### Effect of biaxial strain in the (110) plane on the density of SiC (zinc blende)

The biaxial strain in the (110) plane at which SiC (zinc blende) attains a density of 3.23 g/cm³, within 0.01 g/cm³, is sought through calculations with SCAN in VASP 6.6.1. The computed data cover only the settings 0, +1, +2 and +3 %.

Run one, at +3 %, gives 3.07 g/cm³. With the current value too low, the search moves to +2 %, because stretching a crystal usually lowers its density. This setting gives 3.12 g/cm³. A linear estimate places the target at about −0.2 %. The run at the nearest setting, 0 %, yields 3.23 g/cm³. This is within the tolerance of the target, and the search ends.